Screening of crystals of space group P2_1/m by band gap

Task: among 9 crystals of space group P2_1/m, find one with a band gap of 1.675 eV ± 0.100 eV. Candidates are calculated one by one with PBE0@PBE in GPAW. Geometries: relaxed earlier with rev-vdW-DF2. The candidates are listed with their known mean atomic masses:

```
candidate  mean atomic mass (u)
PbSeO3                    66.83
GeSnSeS                   75.59
Pb3SeO6                   79.66
Sn2SeS                    87.11
Pb3TeO6                   84.52
Pb3SO6                    74.97
GeSnSe2                   87.32
MoO3                      35.99
WMoO6                     46.97
```

Previous results show that, for crystals of space group P2_1/m, the mean atomic masses and band gaps mostly move in opposite directions: a higher mean atomic mass goes with a smaller band gap. The choice was made accordingly.

Pb3SO6 is calculated first: 4.531 eV. Too high. Next is GeSnSe2, whose mean atomic mass is higher (87.32 u). Result: 1.622 eV. This matches the target within the tolerance, and the search ends with this crystal.